### A target mean nearest-neighbour distance among crystals of space group P-3m1

Which of 10 crystals of space group P-3m1 has a mean nearest-neighbour distance of 2.65 Å, within 0.01 Å? To find out, we calculate the mean nearest-neighbour distance with r2SCAN in the unnamed code for one candidate after another.

The following table lists the known mean atomic mass of each candidate.

| candidate | mean atomic mass (u) |
|---|---|
| Ca3LaSn2 | 83 |
| Zr4In2BO | 78 |
| Ta2NbGe3 | 112 |
| CoCu2Au3Sn6 | 124 |
| In3Ag2 | 112 |
| Ga3Ag2 | 85 |
| Al6Ni3Ag | 45 |
| InAg2Au | 132 |
| Al3Ag2 | 59 |
| Ni2SnBi | 111 |

For crystals of space group P-3m1, earlier results suggest that a higher mean atomic mass usually comes with a larger mean nearest-neighbour distance, and the search follows this.

1. The search begins with Ni2SnBi, and the result is 2.59 Å.
2. Since the value falls short of the target, CoCu2Au3Sn6 was taken next because of its higher mean atomic mass of 124 u. The result is 2.65 Å.

So this is the crystal that was looked for, and no further candidates need to be checked.